Which of 15 films with (110) faces has a density of states near the Fermi level of 1.12 states/eV per atom, to within 0.04 states/eV per atom? We calculate the density of states near the Fermi level with PBEsol in Quantum ESPRESSO, one candidate at a time. Below is the mean nearest-neighbour distance of each candidate, taken from earlier calculations.

| candidate | crystal structure | film | mean nearest-neighbour distance (Å) |
|---|---|---|---|
| Ta(110) | – | 14 Å, Ta at the surface | 2.7836 |
| Nb2RhIr(110) | – | 8 Å, Ir at the surface | 2.7296 |
| TiAu2(110) | I4/mmm | 9.7 Å | 2.7448 |
| HfTiCuRu(110) | P4mm | 4.4 Å | 2.4899 |
| MnZn(110) | CsCl type | 4.2 Å | 2.5970 |
| HfTaC2(110) | P4/mmm | 6.8 Å | 2.2037 |
| NbWC2(110) | P4/mmm | 8.8 Å | 2.1257 |
| Mn3Si(110) | Fm-3m | 7.9 Å | 2.3825 |
| W(110) | bcc | 13.5 Å | 2.6872 |
| NbO(110) | Pm-3m | 9.9 Å | 2.0124 |
| Ti(110) | fcc | 7.2 Å | 2.7742 |
| HfTi2CN2(110) | I4/mmm | 8.8 Å | 2.0691 |
| Ni2AuSn(110) | Heusler | 6.5 Å | 2.5935 |
| ZrN(110) | rock salt | 9.6 Å | 2.2000 |
| HfTiNbC3(110) | I4mm | 6.7 Å | 2.1511 |

A useful guide comes from earlier results for films with (110) faces. Those with a larger mean nearest-neighbour distance mostly have a higher density of states near the Fermi level, so we pick candidates with this in mind.

First we calculate W(110) and find 0.62 states/eV per atom.

Too low, then, and so the next candidate should have a larger mean nearest-neighbour distance. We take Ta(110) (2.7836 Å) and find 1.23 states/eV per atom.

Joining the last two results by a straight line, we expect the target at a mean nearest-neighbour distance near 2.7662 Å. The closest remaining candidate is Ti(110) (2.7742 Å), which gives 1.64 states/eV per atom.

Contrary to the rule of thumb, Ti(110) took us further from the target. The mean nearest-neighbour distance is evidently not the only factor, so we carry on. Since we are above the target, we choose a crystal with a smaller mean nearest-neighbour distance. Nb2RhIr(110), at 2.7296 Å, gives 1.15 states/eV per atom.

This crystal meets the requirement, which completes the search.